Tuning the transverse strain of CoPd (WC type) through the strain along [0001] under uniaxial stress

At which strain along [0001] under uniaxial stress does CoPd (WC type) reach a transverse strain of 0.179 %, within 0.030 %? This is answered with MACE-MPA-0 calculations in MACE. Only the settings -1.5, -0.75, +0.75 and +1.5 % are available for calculation.

Starting at +1.5 %, the result is −0.304 %. The last result was too low. The relevant physical fact is that a crystal that is stretched in one direction usually shrinks across it. Accordingly, +0.75 % was chosen next. This run gave −0.158 %. Drawing a straight line through the last two runs gives about −0.98 %. At −0.75 %, the nearest available setting, the result is 0.173 %. The deviation from 0.179 % is within the tolerance. In total, the search took three runs.